Question: which of 12 crystals of three elements has a maximum zone-centre phonon frequency without LO shift of 355.5 cm⁻¹, within 20.0 cm⁻¹? The maximum zone-centre phonon frequency without LO shift is calculated with MACE-MPA-0 in MACE, one candidate at a time. Known volumes per atom of the candidates, from earlier calculations:

| candidate | structure | volume per atom (Å³) |
|---|---|---|
| Nb6CoCu | Pm-3 | 16.5 |
| VNiO3 | Cmcm | 14.3 |
| FeNi2Pt | Pmm2 | 12.5 |
| Ni2SiGe | P2_1 | 12.1 |
| LiLuO2 | R-3m | 11.6 |
| Nb4AlN5 | R-3m | 10.5 |
| Sn5Se2S3 | Imm2 | 27.5 |
| Pd5PtSi3 | Amm2 | 14.6 |
| Ga3AlN4 | P3m1 | 11.4 |
| CaZn10Cd | P6/mmm | 17.4 |
| TiTa5C6 | Cmmm | 11.0 |
| HfMoB4 | Pmmm | 9.4 |

For crystals of three elements, a larger volume per atom has mostly gone with a lower maximum zone-centre phonon frequency without LO shift in earlier results, and the choice follows this. The search starts with VNiO3, which gives 940.2 cm⁻¹. Too high, so next a crystal with a larger volume per atom: Sn5Se2S3, at 27.5 Å³. It gives 226.0 cm⁻¹. The value falls short of the target, so the choice moves to a smaller volume per atom. Nb6CoCu (16.5 Å³) gives 250.5 cm⁻¹. To raise the result, the next crystal has a smaller volume per atom: Pd5PtSi3, 14.6 Å³, giving 367.1 cm⁻¹. That is the crystal we were looking for, found after four runs.